The aim is to set the biaxial strain in the (110) plane so that LaRhGe3 (I4mm) reaches a density of 7.936 g/cm³, to within 0.030 g/cm³. Calculations with r2SCAN in VASP are used for this. Bear in mind that the runs are limited to -3, -1.5, 0, +1.5 and +3 %.

At 0 %, the starting point, the value is 7.698 g/cm³. So far the value is too low. Since stretching a crystal usually lowers its density, the search moves to -3 %. The result is 7.950 g/cm³. The result falls within the tolerance. No further runs are needed. An interpolation between the runs puts the exact value of 7.936 g/cm³ at roughly -2.83 %.